Finding the pressure that gives HfSnO4 (Cmmm) a chosen mean nearest-neighbour distance

The aim here is a mean nearest-neighbour distance of 2.063 Å for HfSnO4 (Cmmm), to within 0.001 Å, by adjusting the pressure. Each trial is a calculation with PBEsol in GPAW 26.7.0. The calculations can only be carried out at a fixed set of settings, namely 0, 2.5, 5 and 7.5 GPa.

We begin at 0 GPa, which gives 2.072 Å. The value so far is too high. Since pressure usually brings the atoms closer together, the next setting to try is 5 GPa, on the side this points to. It gives 2.054 Å. Following a straight line through the latest two runs leads to roughly 2.5 GPa. At 2.5 GPa, the closest setting, the value is 2.063 Å. This is close enough to the target of 2.063 Å, so the search stops after three runs.